The task is to find the pressure at which Na2Se (antifluorite) has a lattice parameter a of 6.68 Å, within 0.01 Å. The runs use PBEsol in Quantum ESPRESSO. The setting must be one of 0, 0.5, 1 and 2 GPa, as no other runs are possible.

To begin, 0 GPa is tried, giving 6.76 Å.
Next step: 0.5 GPa, chosen because the value is too high and pressure usually shortens the lattice parameters. This run gives 6.72 Å.
The straight line through the last two points meets the target near 1.00 GPa. Next, then, is 1 GPa, with 6.68 Å.
This is within the tolerance, so the search ends here.